Biaxial strain in the (111) plane needed to reach a target minimum direct gap in LiF (rock salt)

At which biaxial strain in the (111) plane does the minimum direct gap of LiF (rock salt) reach 9.27 eV, within 0.02 eV? This is answered here by calculations with PBEsol in VASP. Calculations are available only at the following settings: -2, -1, 0, +1 and +2 %.

At 0 %, the starting point, the result is 9.09 eV. That lies too low. To learn which way the value moves, a second run is made at +2 %. It gives 8.71 eV. The last two results, joined by a straight line, reach the target at about -0.9 %. Taking the nearest available setting, -1 %, gives 9.20 eV. Since the last step helped but fell short, we move further, to -2 %, where the value is 9.32 eV. The search ends without a match. Settings -2 % and -1 % sit next to each other and their results enclose 9.27 eV, yet both fall outside the tolerance. The best available choice is -2 %, giving 9.32 eV, and a straight line between the two results would reach the target near -1.6 %.

All runs discussed so far are collected in the following table, in the order they were made.

| strain (%) | minimum direct gap (eV) |
|---|---|
| 0 | 9.09 |
| 2 | 8.71 |
| -1 | 9.20 |
| -2 | 9.32 |